The question here is at which strain along [010] under uniaxial stress the mean nearest-neighbour distance of SiGe (Pnma) reaches 2.4022 Å, within 0.0007 Å. Calculations with MACE-MPA-0 in MACE 0.3.16 are used to answer it. Only the settings 0, +1, +2 and +3 % can be used for the calculations.

The search begins at 0 %. The result is 2.3975 Å. So far the result is too low. It is known that stretching a crystal usually moves its atoms apart, and this points to +2 % as the next setting. That run gives 2.4068 Å.

Drawing a straight line through the last two results gives about +1.0 % for the target. The closest setting that can be run is +1 %. It gives 2.4021 Å. This is within the tolerance, so the search ends here after three runs.